One at a time, candidates from 11 films that contain indium are calculated with PBE+D4 in CP2K until one shows an electron affinity of 4.469 eV, within 0.030 eV. The structures entering these calculations are those obtained earlier by relaxation with PBEsol.

From earlier calculations, the band gaps of the candidates are as follows.

```
candidate         crystal structure                     film  band gap (eV)
AlInTeC(11-20)                  R3m                    3.6 Å           0.97
GaIn4As5(11-20)                 R3m                    8.5 Å           0.96
GaInAs2(100)                      –  12 Å, As at the surface           0.93
Ga3In3SbAs5(100)                  –  12 Å, Sb at the surface           0.96
In5Sb2As3(100)                I-4m2                    4.4 Å           0.96
InCuO2(11-20)              P6_3/mmc                    6.6 Å           0.23
In3AsP2(100)                  I-4m2                    6.3 Å           0.48
GaInSb2(11-20)                  R3m                    8.9 Å           0.67
InAlN2(11-20)                  P3m1                    9.9 Å           1.09
InAs(110)               zinc blende                    6.5 Å           0.40
GaIn2As2N(100)                 Imm2                    5.8 Å           0.67
```

Since earlier results for films that contain indium mostly pair a larger band gap with a smaller electron affinity, the candidates are chosen accordingly.

The calculation for the first candidate, Ga3In3SbAs5(100), yields 3.889 eV.

To raise the value, a crystal with a smaller band gap is needed. InAs(110), with 0.40 eV, gives 4.474 eV.

InAs(110) meets the target with 4.474 eV, after two runs.